### ZrO2 (P4_2/nmc): the strain along [110] under uniaxial stress needed for a target lattice thermal conductivity at 300 K

For ZrO2 (P4_2/nmc), the strain along [110] under uniaxial stress is sought that brings the lattice thermal conductivity at 300 K to 4.4 W/(m K), within 0.1 W/(m K), using PBEsol calculations in VASP. No setting other than 0, +1, +2 and +3 % can be run.

Starting at +3 %, the value is 3.9 W/(m K).

Since the first run sat at the edge of the available settings and fell short of the target, the search can move in one direction only. +2 % comes next and yields 4.5 W/(m K).

The result lies close enough to 4.4 W/(m K), within the tolerance, and the search is complete.